## A target net spin moment per atom in films that contain platinum

Out of 12 films that contain platinum, we want the one with a net spin moment per atom of 0.63 μB, give or take 0.05 μB. Each candidate gets its own PBEsol run in FLEUR. We already know the density of states near the Fermi level of each candidate from earlier calculations. Here they are.

```
candidate        crystal structure                     film  DOS within 0.2 eV of the Fermi level (states/eV per atom)
FeNiPt2(110)                  Pmmm                    6.5 Å                                                      1.070
Co3Ni2Pt(001)                    –  10 Å, Co at the surface                                                      1.284
Co2PtIr(001)                     –   9 Å, Ir at the surface                                                      1.401
MnFe2Pt3(110)                    –  11 Å, Mn at the surface                                                      0.815
FeCoPt2(110)                     –   8 Å, Co at the surface                                                      1.097
MnFePt2(110)                     –   8 Å, Mn at the surface                                                      0.858
Zn2Co3Pt15(111)                  –  11 Å, Zn at the surface                                                      1.286
GdScPt6(111)                     –   9 Å, Sc at the surface                                                      0.966
Fe6NiPt(111)                     –   8 Å, Ni at the surface                                                      1.262
Co3Pt(111)              Cu3Au type                    4.2 Å                                                      1.037
CoPt3(111)                       –  11 Å, Co at the surface                                                      1.462
Ni3Pt(111)              Cu3Au type                    4.2 Å                                                      1.725
```

In films that contain platinum, earlier results link the two the other way round. A higher density of states near the Fermi level mostly means a smaller net spin moment per atom. We let that steer the choice.

Let's begin with GdScPt6(111). We get 0.88 μB.

That's above the target. We go for a higher density of states near the Fermi level: FeCoPt2(110), with 1.097 states/eV per atom. Result: 1.43 μB.

The rule of thumb didn't hold for FeCoPt2(110). Its result is further from the target. The density of states near the Fermi level alone doesn't decide it. We carry on. To bring the value down, CoPt3(111) was calculated next, its density of states near the Fermi level being 1.462 states/eV per atom and thus higher. The result was 0.71 μB.

The value is too high, so we move to a higher density of states near the Fermi level. We take Ni3Pt(111) (1.725 states/eV per atom) and get 0.66 μB.

This crystal fits. The search ends here.